A crystal with a set minimum direct gap, sought among crystals that contain arsenic

Target: a minimum direct gap of 2.262 eV, within 0.070 eV, among 14 crystals that contain arsenic. Each candidate is calculated in turn with PBE+D4 in CP2K. Known mean nearest-neighbour distance of the candidates, from previous calculations:

| candidate | structure | mean nearest-neighbour distance (Å) |
|---|---|---|
| Ga3SbAsP | Cm | 2.428 |
| Al4SbAsP2 | R3m | 2.415 |
| Al2AsP | R3m | 2.386 |
| AlAs | zinc blende | 2.456 |
| AlGa2InAs4 | P-4m2 | 2.487 |
| Al2Ga2As3P | Cm | 2.409 |
| AlInSbAs | Pmm2 | 2.588 |
| As2Te2Se | R3m | 2.784 |
| AlGa4As3P2 | R3m | 2.395 |
| Al2In2SbAs2P | Pmm2 | 2.508 |
| In3AsP2 | Imm2 | 2.572 |
| AlGa2InAs4 | R3m | 2.480 |
| As2Te3 | C2/m | 2.763 |
| AlB3As4 | Pmm2 | 2.011 |

Among crystals that contain arsenic, a larger mean nearest-neighbour distance has mostly gone with a smaller minimum direct gap in earlier results. The choice is guided by this.

1. A first calculation, for As2Te3, gives 0.478 eV.
2. To bring the result up, Al2AsP is calculated next, with a smaller mean nearest-neighbour distance of 2.386 Å. It gives 2.250 eV.

The target of 2.262 eV is met by this crystal. The search is complete after two runs.